At which biaxial strain in the (001) plane does the band gap of Na5LiS6 (Amm2) come to 0.557 eV, to within 0.007 eV? Calculations with PBE in SIESTA 5.4.2 are used to answer this. Calculations are available only at the following settings: -2.25, -1.5, -0.75 and 0 %.

The first run, at -1.5 %, gives 0.537 eV. The value is too low, and one run alone does not indicate how the setting should change. A second calculation at -2.25 % yields 0.497 eV. The last step moved the value away from the target, so the next run is made on the other side, at 0 %. It gives 0.606 eV. A straight line through the last two runs reaches the target at about -1.01 %. The nearest available setting is -0.75 %, which gives 0.573 eV. Between the neighbouring settings -1.5 % and -0.75 % the result passes the target of 0.557 eV, but neither setting comes within the tolerance. The setting -0.75 % gives the closest value, 0.573 eV. Interpolating linearly, the target would be reached at roughly -1.08 %.